Search over biaxial strain in the (111) plane for ZnTe (zinc blende). Goal: lattice thermal conductivity at 300 K 14 W/(m K) ± 1 W/(m K). Each run uses PET-OMAD-S in UPET 0.3.1. Runs are available only at 0, +0.75, +1.5 and +2.25 %.

First run, at 0 %: 25 W/(m K). Run one sat at the edge of the available settings and came out too high. With one side left to search, +0.75 % is next. Result: 22 W/(m K). By a linear estimate the target lies at about +2.75 %. The next run is at the nearest available setting, +2.25 %: 14 W/(m K). This is within tolerance. The search ends.

Complete run log, in sequence:

```
strain (%)	lattice thermal conductivity at 300 K (W/(m K))
0	25
0.75	22
2.25	14
```